Goal: among 11 sheets that contain lithium, one with an electron affinity of 0.817 eV, within 0.200 eV. I run HSE06@PBE in GPAW 26.7.0 on the candidates one after the other. Geometries: relaxed earlier with PBE+D3(BJ), then kept fixed for these calculations.

Listing the band gap of each candidate, taken from calculations done before:

```
candidate            form  band gap (eV)
LiAuI4           2 layers          1.261
LiIO4        single layer          4.672
LiBiBr4          2 layers          3.274
Li4I2O           2 layers          5.534
Li3AlGa2S6       3 layers          3.050
Li2ReCl6     single layer          2.924
LiPH2O2      single layer          6.811
NaLiNb2Br12  single layer          2.868
Li2TeO3      single layer          5.287
LiBiCl4          2 layers          3.799
LiGaCl4          3 layers          4.588
```

From what I have seen before for sheets that contain lithium, the electron affinity tends to fall as the band gap rises. I pick candidates on that basis.

1. For LiGaCl4, the first candidate, the result is 4.172 eV.
2. That is too high, so next is a crystal with a larger band gap: Li4I2O, at 5.534 eV. It gives 1.140 eV.
3. To bring the value down I chose LiPH2O2, whose band gap of 6.811 eV is larger. Its result is 0.680 eV.

This is within tolerance, so the search ends here after three runs.